The mean nearest-neighbour distance of ScN (rock salt) is to reach 2.2381 Å, within 0.0020 Å, by choice of the biaxial strain in the (001) plane. Runs use PBE in GPAW. Calculations can be run at 0, +1.2, +2.4 and +3.6 % only.

A first run at 0 % yields 2.2530 Å. Run one, at the limit of the range, gave too high a value, which leaves the settings on one side. Of these, +2.4 % is next and yields 2.2258 Å.

The last two runs, joined by a straight line, put the target at about +1.3 %. The run at +1.2 %, nearest available, gives 2.2390 Å. This meets the target within the tolerance. The search ends after three runs.